**Locating the pressure at which MgCdS2 (R-3m) attains a prescribed lattice parameter a**

For MgCdS2 (R-3m), the aim is to find the pressure at which the lattice parameter a comes to 3.743 Å within 0.007 Å. Calculations with PET-OMAD-S, carried out in UPET, settle the matter. The calculations, however, can be carried out only at the settings 0, 4, 8 and 12 GPa, and the answer must therefore be sought among these values.

Starting at 4 GPa, one obtains 3.685 Å. It is known that pressure usually shortens the lattice parameters. With the current value too low, this fixes the side on which the search must continue, and the run with 0 GPa returned 3.744 Å. This lies within the tolerance, and the search ends here.